### Search over biaxial strain in the (110) plane for a target density in Ba2HfTiO6 (P4/mmm)

To find the biaxial strain in the (110) plane at which the density of Ba2HfTiO6 (P4/mmm) comes to 7.714 g/cm³ within 0.020 g/cm³, we ran PET-OMAD-S+D3(BJ) calculations in UPET. Only the settings -3, -2, -1 and 0 % were available for the runs.

The first run, at 0 %, gave 7.502 g/cm³. Because stretching a crystal usually lowers its density and the last result was too low, the next setting followed directly: −2 %. Its run gave 7.712 g/cm³. It lay within the tolerance, and the search stopped there.